For MoSeS (single layer), we look for the biaxial strain in its plane that brings the minimum optical phonon frequency to 124.48 cm⁻¹, within 0.60 cm⁻¹. Each run uses PBEsol in GPAW. We can only run calculations at -2, -1, 0, +1 and +2 %, so those are the settings we have to work with.

We start at 0 % and get 130.26 cm⁻¹. We need a lower value but can't tell the direction from one run, so we check −2 %. It gives 136.58 cm⁻¹.

The linear estimate from the last two runs puts the target at about +1.8 %. So we go to +2 %, the nearest setting we have, which gives 124.67 cm⁻¹. That is within the tolerance, so we stop here after three runs.